We want the biaxial strain in the (001) plane at which GdBi2ClO4 (P4/mmm) has a band gap of 0.850 eV. A tolerance of 0.010 eV is allowed. The runs use LDA (VWN) in FLEUR MaX-R8.1. Geometry: relaxed with PBEsol before the calculations shown here. The available settings are -3, -2, -1 and 0 %. No other values can be run.

The first run is at -2 %. It gives 0.883 eV.

The result lies above the target. To see which way to move, we run at -3 %. The value there is 0.956 eV.

That moved away from the target. We turn around and try -1 %. The result is 0.811 eV.

Result: no setting works. -2 % and -1 % sit next to each other and bracket 0.850 eV. Neither is close enough. The nearest is -2 % at 0.883 eV. Interpolating linearly between them gives about -1.5 %.